# Finding the pressure at which Mg2Ni (P6_222) has a desired density of states near the Fermi level

The aim was to find the pressure at which Mg2Ni (P6_222) attained a density of states near the Fermi level of 0.457 states/eV per atom within 0.004 states/eV per atom. Calculations were performed with PBE in VASP. Only the settings 0, 5, 10, 15 and 20 GPa were available for the calculations.

The search began at 0 GPa, which gave 0.508 states/eV per atom.

With the first result too high at an end of the available range, all remaining candidates lay on a single side. 5 GPa was tried next and gave 0.479 states/eV per atom.

Drawing a straight line through the last two points gave an estimate of about 8.8 GPa. The nearest available setting was 10 GPa, which gave 0.457 states/eV per atom.

This value fell within the tolerance, so the search was concluded after three runs.